Which of 10 sheets that contain selenium has an electron affinity of 4.07 eV, within 0.05 eV? To find out, we calculate the electron affinity with PBE in GPAW, one candidate at a time. These calculations start from structures that had already been relaxed with another method, PBEsol. The band gap of every candidate is known from previous calculations. Here they are:

| candidate | band gap (eV) |
|---|---|
| Zr2SeS3 | 0.617 |
| In2Se3 | 1.280 |
| MgBi2Se4 | 1.010 |
| Sc2TeSeS | 1.025 |
| Bi6Te6SeS2 | 0.912 |
| Zr4TeSe3S4 | 0.308 |
| HgBiSeS2 | 0.790 |
| MgIn2Se4 | 0.828 |
| HfSn3Se2S6 | 0.604 |
| Sc2Te2Se | 0.149 |

The choice is guided by a pattern seen earlier in sheets that contain selenium. Those whose band gap is larger mostly have a smaller electron affinity.

Our first calculation, for HfSn3Se2S6, gives 5.76 eV. The value lies above the target. A crystal with a larger band gap should help, so In2Se3 (1.280 eV) is next, giving 4.10 eV. So this is the crystal we set out to find, and it took two runs to get there.